Search over thickness of a film with (100) faces for a target electron affinity in Sc3GaN4 (I4/mmm)

This report covers a search for the thickness of a film with (100) faces that gives Sc3GaN4 (I4/mmm) an electron affinity of 1.863 eV within 0.030 eV, based on HSE06 calculations in the unnamed plane-wave code. Prior to these calculations, all structures had been relaxed with PBE. No settings other than 4.5, 6.7, 9 and 11.2 Å can be run.

A first run at 9 Å gives a value of 2.328 eV.

The result lies above the target. A second run at 4.5 Å is made to find the direction and yields 1.861 eV.

This agrees with the target within tolerance, which ends the search.